Screening crystals of space group P3m1 that contain sulfur by maximum atomic spin moment

Target: a maximum atomic spin moment of 0.52 μB, within 0.02 μB. Candidates: 9 crystals of space group P3m1 that contain sulfur. Each is calculated in turn with LDA (VWN), using FLEUR MaX-R8.1. All calculations use structures relaxed earlier with PBE+D3(BJ). Table: density of states near the Fermi level for each candidate, from earlier calculations.

| candidate | DOS within 0.2 eV of the Fermi level (states/eV per atom) |
|---|---|
| NbReSe3S | 0.73 |
| VSnSe2S2 | 0.39 |
| VWSe3S | 0.41 |
| NbVTeS3 | 0.73 |
| TaReSe2S2 | 0.73 |
| Re2TeS3 | 0.80 |
| TiVSeS3 | 0.60 |
| V2Se3S | 0.79 |
| VMoTe3S | 0.58 |

Earlier results for crystals of space group P3m1 that contain sulfur show that those with a higher density of states near the Fermi level mostly have a smaller maximum atomic spin moment. This guides the choice.

The search starts with TaReSe2S2, which gives 0.00 μB. The result is below the target. A lower density of states near the Fermi level is needed, so VWSe3S (0.41 states/eV per atom) comes next and gives 0.54 μB. The target of 0.52 μB is met by VWSe3S, at 0.54 μB.